Using r2SCAN in GPAW, we seek the biaxial strain in the (010) plane for which the density of Ru2SiGe (P2_1) comes to 8.966 g/cm³, allowing a tolerance of 0.020 g/cm³. Because the runs could be performed only at -1.2, 0, +1.2 and +2.4 %, the search for the wanted value is restricted to these settings.

A first calculation at −1.2 % gives 9.265 g/cm³.

The value so far was too high. Because stretching a crystal usually lowers its density, the next run used 0 %, which gave 9.171 g/cm³.

From the last two runs, a linear estimate puts the target at roughly +2.6 %. At +2.4 %, the closest setting available, the result is 8.957 g/cm³.

The value is therefore acceptable, and the search concludes after three runs in total.